Among 14 crystals that contain titanium, we looked for a crystal whose mean nearest-neighbour distance came to 2.52 Å, to within 0.03 Å, running vdW-DF-cx in SIESTA 5.4.2 for one candidate at a time.

For every candidate the mean atomic mass was on hand from the start, listed in the table below.

```
candidate	mean atomic mass (u)
TiSnF8 (Cmmm)	32
CaTiF6 (Fm-3m)	25
TiGa3O6 (R3)	35
TiO2 (P2_1/c)	27
TiSiO4 (Cmmm)	23
TiAl (NiAs type)	37
BaTiO3 (cubic perovskite)	47
TiO2 (fluorite)	27
TiSi2 (fluorite)	35
HfTi3N4Cl4 (Cmm2)	43
Zr2TiTa2Se10 (P3m1)	92
TiPd3Si3Ge (Pm)	66
Sr2HfTiO6 (Fm-3m)	50
TiMo4Te6Se4 (P3m1)	101
```

We relied on a trend from earlier results for crystals that contain titanium: a higher mean atomic mass mostly came with a larger mean nearest-neighbour distance.

First up was BaTiO3. Its mean nearest-neighbour distance was 2.16 Å. It was too low, so we went for a crystal with a higher mean atomic mass. That was TiPd3Si3Ge, at 66 u, and it came out at 2.51 Å. So this crystal was the one, and the search ended.